## Tuning the volume per atom of BeS (zinc blende) by strain along [110] under uniaxial stress

At what strain along [110] under uniaxial stress does the volume per atom of BeS (zinc blende) reach 13.79 Å³, within 0.01 Å³? Calculations with LDA in ABINIT were used to find out. Calculations are available only at the following settings: -0.5, 0, +0.5 and +1 %.

The first run, at +1 %, gives 13.87 Å³. The value so far is too high. Since stretching a crystal usually gives it more volume, the next setting to try is 0 %, which gives 13.79 Å³. This is within the tolerance of the target, so the search stops here after two runs.